## Selection of crystals of four elements by effective hole mass

Which of 10 crystals of four elements has an effective hole mass of 1.8 mₑ, within 0.1 mₑ? The effective hole mass is calculated for one candidate at a time with PBEsol in GPAW. For each candidate, the minimum direct gap from earlier calculations is as follows.

| candidate | structure | minimum direct gap (eV) |
|---|---|---|
| VCdBiO6 | P-1 | 0.851 |
| CaZrAl2O6 | P4/mmm | 2.403 |
| Cs2Pt3Se2S2 | Fmm2 | 1.463 |
| SnPbBi2O6 | R32 | 0.761 |
| Mg4GeSnO8 | P2/m | 3.106 |
| Cs2LiGaCl6 | R-3m | 3.057 |
| TaInN2O | C2/m | 0.671 |
| ZrTiPb2O6 | I4/m | 2.210 |
| MgZnSi2O6 | C2/c | 4.101 |
| Ba2SrSeO6 | Fm-3m | 2.659 |

Among crystals of four elements, a larger minimum direct gap has mostly gone with a larger effective hole mass in earlier results. The choice of candidates follows this rule.

1. For Cs2Pt3Se2S2, the first candidate, the effective hole mass comes out as 1.0 mₑ.
2. Too low, so the search turns to a larger minimum direct gap, choosing ZrTiPb2O6 (2.210 eV), which gives 0.6 mₑ.
3. Contrary to the rule of thumb, ZrTiPb2O6 departs further from the target, showing that minimum direct gap does not decide alone. To raise the result, Mg4GeSnO8, with a larger minimum direct gap of 3.106 eV, is calculated next: 1.7 mₑ.

This meets the target of 1.8 mₑ within the tolerance, so the crystal is the one looked for.